Using SevenNet-0 in SevenNet, I look for the biaxial strain in the (0001) plane at which CoCuPd (P-3m1) reaches a mean nearest-neighbour distance of 2.573 Å, within 0.001 Å. I can run calculations only at the following settings: -1.5, -0.75, 0, +0.75 and +1.5 %.

My first run is at 0 %. It gives 2.569 Å.

The value so far is too low. Since stretching a crystal usually moves its atoms apart, I moved to +1.5 %, which gives 2.577 Å.

Fitting a straight line to the last two runs, I expect the target near +0.75 %. The run at +0.75 %, the nearest option, gives 2.573 Å.

It matches the target of 2.573 Å within the tolerance. Search complete.